I tried to determine the strain along the line at right angles to a shortest lattice vector under uniaxial stress at which AlCuTe2 (single layer) reaches a film height of 3.413 Å, allowing a deviation of 0.009 Å. All runs were done with optB88-vdW in CP2K. The settings available to me were 0, +1.5, +3 and +6 %, and no others.

For a starting point I chose +6 %. This gave 3.395 Å. The starting setting was already at the limit of the range, and the value was too low, so only one direction was left to search. The run with +1.5 % gave 3.464 Å. Since the results at +1.5 % and +6 % were on either side of the target, my next run was at +3 %, in between. The result was 3.441 Å. My search ended without a suitable setting. The target of 3.413 Å falls between the results of +3 % and +6 %, and since these are neighbours, there is nothing in between to try. The closest result is 3.395 Å, for +6 %. Interpolating linearly, I would expect the target at about +4.8 %.